Adjusting strain along [100] under uniaxial stress to reach a target volume per atom in SrMn2BiO6 (I4mm)

For SrMn2BiO6 (I4mm), we look for the strain along [100] under uniaxial stress that gives a volume per atom of 11.463 Å³ within 0.010 Å³. The volume per atom is calculated with r2SCAN, using the unnamed code. Only the following settings can be used in a run: -3.6, -2.4, -1.2 and 0 %.

The first setting tried is 0 %, which gives 11.600 Å³. At this point the result is too high. It is known that stretching a crystal usually gives it more volume. Applying this, the next setting is −1.2 %, and the run gives 11.532 Å³.

A linear estimate from the last two runs puts the target near −2.4 %. We use the closest available setting, −2.4 %. It gives 11.466 Å³. The value is close enough to the target of 11.463 Å³, so no further run is needed.